The target is a density of states near the Fermi level of 0.435 states/eV per atom for NbWSe2S2 (single layer), within 0.004 states/eV per atom. We calculate with r2SCAN+rVV10 in VASP to locate the biaxial strain in its plane that gives it. The structures come from a prior relaxation with PBEsol. Runs are available at -1.5, -0.75, 0, +0.75 and +1.5 % and at no other setting.

The first run, at -1.5 %, gives 0.520 states/eV per atom. The opening run at the edge of the range returns a value above the target. That leaves settings on one side only, and 0 % comes next, with a result of 0.468 states/eV per atom. Drawing a straight line through the last two results places the target near +0.95 %. We take +0.75 %, the nearest setting we can use, and obtain 0.451 states/eV per atom. The linear estimate from the last two runs points to about +1.46 %, so we run at +1.5 %, the closest available setting. It yields 0.436 states/eV per atom. The run at +1.5 % gives 0.436 states/eV per atom, which meets the target of 0.435 states/eV per atom. The search takes four runs.